Finding the biaxial strain in the (010) plane that gives Fe2NiPt (Pmmm) its desired density of states near the Fermi level

At which biaxial strain in the (010) plane does the density of states near the Fermi level of Fe2NiPt (Pmmm) reach 0.746 states/eV per atom, within 0.009 states/eV per atom? Calculations with LDA in SIESTA are used to answer this question. The geometries were not optimised in these calculations but taken from an earlier relaxation with PBEsol. Calculations are available only at the following settings: 0, +1.5, +3 and +4.5 %.

The first run, at 0 %, gives 0.662 states/eV per atom. The search began at the very edge of the available settings, and that first result fell short. The next step was therefore +1.5 %, and it produced 0.685 states/eV per atom. Drawing a straight line through the last two points places the target near +5.5 %. The run is made at +4.5 %, the nearest possible setting, and returns 0.833 states/eV per atom. On a linear estimate from the last two runs, the target lies near +2.7 %. The nearest setting on offer is +3 %, with a result of 0.748 states/eV per atom. This meets the target within the tolerance, and four runs were needed in all.